Search over strain along [1-100] under uniaxial stress for a target transverse strain in ZrSnSe2S2 (P3m1)

The aim here is to find the strain along [1-100] under uniaxial stress at which the transverse strain of ZrSnSe2S2 (P3m1) reaches 0.225 % within 0.050 %, using PET-MAD-S 1.6+D3(BJ) calculations in UPET 0.3.1. Runs are available at -2, -1, +1 and +2 % and at no other settings, which means the setting in question can only be one of these.

A first calculation at +1 % yields −0.244 %. It is known that a crystal that is stretched in one direction usually shrinks across it. With the current value too low, this pointed the search toward −1 %, and the run there gave 0.252 %.

This satisfies the tolerance, and the search is complete. Interpolated between the runs, the setting for exactly 0.225 % comes to about −0.89 %.